The question here is which of 14 crystals that contain germanium reaches a density of 3.6 g/cm³, give or take 0.3 g/cm³. We calculated the density one candidate at a time, using MACE-MPA-0 in MACE 0.3.16.

For every candidate the mean atomic mass is already known, and we list it here.

```
candidate           mean atomic mass (u)
Ge7Sn (I-42m)                      78.39
Ge3Sn5 (Cm)                       101.43
Ge3Sn2Pb3 (P3m1)                  134.61
LaCrGe2 (Cmcm)                     84.04
GaCo2Pt2Ge (P-6m2)                108.40
HfTa3Si3Ge (Pm)                   109.78
Ti3GeO8 (Immm)                     28.69
GeCO4 (F-43m)                      24.77
CoNi2RuGe4 (Pm)                    70.99
Ni2Ge (P6_3/mmc)                   63.34
Ti2Ga2GeSn (P4mm)                  71.09
YMgGe (Cmcm)                       61.95
GePb (wurtzite)                   139.91
SiGe4C5 (Cm)                       37.87
```

To pick candidates, we used a trend from earlier results for crystals that contain germanium. There, a higher mean atomic mass mostly comes with a higher density. For SiGe4C5, our first candidate, we get a density of 5.2 g/cm³. The value is above the target, so we picked GeCO4, which has a lower mean atomic mass (24.77 u). Its result is 2.7 g/cm³. From a straight line through the last two results, the target lies at a mean atomic mass of about 29.49 u. The nearest candidate left is Ti3GeO8, with 28.69 u, giving 4.6 g/cm³. We made three runs in total and did not find the crystal we were after. From what we have seen so far, and following the rule that guided the search, its mean atomic mass should be somewhere between 24.77 u and 28.69 u. Unfortunately, no candidate we have not tried yet lies between those two values. The best we managed was 2.7 g/cm³, for GeCO4.